The question was at which share of Pb replaced by Ge the mean nearest-neighbour distance of SnPb3Se4 (Pm-3m) reaches 2.884 Å, within 0.009 Å. I answered it with LDA calculations in the unnamed plane-wave code. Only 0, 33.3, 66.7 and 100 % are available as settings for these runs.

The first run, at 100 %, gave 2.815 Å.

Because the starting run was at the edge of the settings and fell short, the candidates narrowed to one side. Running 33.3 % gave 2.950 Å.

Going by a straight line through the last two points, about 66 % should hit the target. The nearest setting, 66.7 %, gave 2.888 Å.

With that, the target of 2.884 Å is met within the tolerance, and the search is done.

In case it helps, the table below has each of these runs, in the order they were made.

```
share replaced (%)  mean nearest-neighbour distance (Å)
100                                               2.815
33.3                                              2.950
66.7                                              2.888
```